For NaCrSe2 (R-3m), the density should be 4.55 g/cm³, within 0.01 g/cm³. Which biaxial strain in the (0001) plane gives this? MACE-MPA-0 calculations in MACE are used to find out. Runs are possible only at 0, +1, +2 and +3 %.

First run: +1 %. Result: 4.49 g/cm³. At this point the value is too low. The next setting follows from a known fact: stretching a crystal usually lowers its density. So we take 0 %. This gives 4.55 g/cm³. The run at 0 % gives 4.55 g/cm³, which meets the target of 4.55 g/cm³.